What we want is the pressure at which Ti3AlC (Pm-3m) has a lattice parameter a of 4.115 Å, give or take 0.003 Å. To find it, we run SevenNet-0 calculations in SevenNet 0.13.0. Our options for the calculation are 0, 2, 4 and 6 GPa. Any answer has to be one of these.

Starting with 0 GPa, the result is 4.180 Å. We are too high at this point. The physics helps here: pressure usually shortens the lattice parameters. So we move to 2 GPa, and that gives 4.157 Å. Drawing a straight line through these two points, the target falls at roughly 5.7 GPa. We go to 6 GPa, the closest setting we can use, and get 4.115 Å. That is within the tolerance, so we stop.